I searched for the biaxial strain in the (10-10) plane at which the Fermi velocity of NbCrSe2 (P-6m2) comes to 3.403 ×10⁵ m/s, with a tolerance of 0.020 ×10⁵ m/s, running RPBE in VASP 6.6.1. For the structures I used PBEsol relaxations done in advance, with a different method from the one used here. I can only run the calculations at -2, -1, 0, +1 and +2 %, so the answer has to come from one of those settings.

First I tried 0 %. That gives 3.535 ×10⁵ m/s. This is above the target, but one run isn't enough to know where to go, so the second run was at +2 %, giving 3.255 ×10⁵ m/s. Fitting a straight line to the last two points puts the target near +0.9 %, so I ran the closest available setting, +1 %, and got 3.394 ×10⁵ m/s. This is close enough to 3.403 ×10⁵ m/s, so no further runs were needed.